Which of 16 crystals that contain tin has a volume per atom of 19.27 Å³, within 0.60 Å³? The volume per atom is calculated with PBEsol in VASP 6.6.1, one candidate at a time.

For all candidates, the mean atomic mass is known in advance. The values are as follows.

```
candidate            mean atomic mass (u)
AgSn (WC type)                        113
Zn2CdSnO4 (Imm2)                       53
Li4Ge3SnN4O4 (P1)                      30
Ba3Zr2SnO9 (P4/mmm)                    57
Sc2Sn2O7 (C2/m)                        40
CdSnPb2S4 (P4/mmm)                     97
CaTl2Sn (P4/mmm)                      142
GeSn2 (I-4m2)                         103
Ni3AuSn4 (P2/m)                       106
InPd2Sn (P4/mmm)                      112
GeSn3C2 (I-4m2)                        75
CdSnS2 (R-3m)                          74
Ba3GeSnB6O16 (P1)                      34
Sc2ZnSn (P4/mmm)                       69
Zn4SiSn3P8 (C2)                        56
Hg3SnTe2Se2 (Pmmm)                    142
```

In earlier results for crystals that contain tin, the mean atomic mass and the volume per atom mostly rise together: a higher mean atomic mass comes with a larger volume per atom. The search uses this.

Starting with Hg3SnTe2Se2, the result is 25.82 Å³.

To bring the value down, a candidate with a lower mean atomic mass is taken: CdSnPb2S4, at 97 u. The result is 23.77 Å³.

A value above the target calls for a lower mean atomic mass. The choice is Sc2ZnSn, whose mean atomic mass is 69 u, and its result is 19.86 Å³.

This is the crystal sought. The search ends after three runs.